This search determines the share of S replaced by Se that gives Cu2AuAsS4 (P-42m) a lattice parameter c of 5.352 Å within 0.020 Å. Each run is a PBE calculation in Quantum ESPRESSO 7.5. The available settings are limited to 0, 25, 50, 75 and 100 %.

A first run at 100 % yields 5.676 Å. The first run used the setting at one end of the range. Its value was too high. Only settings on one side are left, so 50 % is next. It gives 5.537 Å. The change was in the right direction but too small. A run further on, at 25 %, gives 5.415 Å. The last step went the right way but not far enough, so the next run is at 0 %. It gives 5.354 Å. The value falls inside the tolerance, which ends the search.